We determine the strain along [0001] under uniaxial stress at which the transverse strain of Ag3BO3 (R32) reaches 0.57 % to within 0.06 %, using PET-OMat-S calculations performed with UPET 0.3.1. The available runs are restricted to settings of -2.4, -1.2, +1.2 and +2.4 %.

We begin at +2.4 %, which gives −0.54 %. The value obtained so far is too low. Since a crystal that is stretched in one direction usually shrinks across it, the next run used +1.2 %, which gave −0.26 %. From a linear estimate through the last two points, the target is expected near −2.4 %. We therefore run at −2.4 %, the closest available setting, and obtain 0.61 %. With this result inside the tolerance, the search is complete after three runs in total.